Which of 11 crystals of four elements has a minimum direct gap of 0.791 eV (tolerance 0.100 eV)? Candidates are evaluated sequentially with WC in Quantum ESPRESSO 7.5. The calculations used structures relaxed at the PBE+D3(BJ) level.

The following table lists the known mean atomic mass of each candidate.

\begin{tabular}{lrr}
\hline
candidate & structure & mean atomic mass (u) \\
\hline
BiSbTe2S & R3m & 123.60 \\
TiSnN2Cl2 & Pmm2 & 44.25 \\
K2CaH2Br2 & P4/mmm & 40.01 \\
Sc2Sb2Te3Se3 & Cm & 95.31 \\
ScSbTe2S & R3m & 90.80 \\
Bi2Sb2Te3Se3 & Cm & 128.12 \\
WMoSe3S & P3m1 & 91.46 \\
K2CaH2Cl2 & P4/mmm & 27.31 \\
K2CaH2I2 & P4/mmm & 53.44 \\
ZrTiN2Cl2 & Pmm2 & 39.67 \\
HfTiN2Cl2 & Pmm2 & 54.21 \\
\hline
\end{tabular}

For crystals of four elements, a smaller minimum direct gap is mostly found together with a higher mean atomic mass, according to earlier results. Candidates are chosen accordingly.

1. Starting with K2CaH2Cl2, the minimum direct gap is 3.373 eV.
2. Since the result is too high, the next candidate has a higher mean atomic mass. Sc2Sb2Te3Se3, with 95.31 u, gives 0.817 eV.

This crystal meets the criterion. The search ends after two runs.